We seek the biaxial strain in the (010) plane at which LiNbO3 (C2/m) attains an effective hole mass of 1.58 mₑ, within 0.01 mₑ, using PBE calculations in Quantum ESPRESSO. Calculations are, however, available only at -2.25, -1.5, -0.75 and 0 %, so the answer must be drawn from these settings alone.

We begin at 0 %, which gives 1.66 mₑ. At the extreme setting tried first, the value came out too high. This leaves only the settings on one side of it, and of these −0.75 % is the next to be tried, yielding 1.58 mₑ. The result lies within the tolerance, so no further runs are needed.